Tuning the volume per atom of Co2RhRu (Cmmm) by biaxial strain in the (001) plane

Using SIESTA 5.4.2 with PBEsol, runs at several values of the biaxial strain in the (001) plane are made until the volume per atom of Co2RhRu (Cmmm) is within 0.020 Å³ of 11.741 Å³. Runs are available only at the following settings: -0.8, 0, +0.8 and +1.6 %.

The search starts at 0 %, which gives 11.870 Å³.

Going to -0.8 % is the natural next step, because the value is too high and stretching a crystal usually gives it more volume. The run at -0.8 % gives 11.744 Å³.

That is within the tolerance, so the search ends here.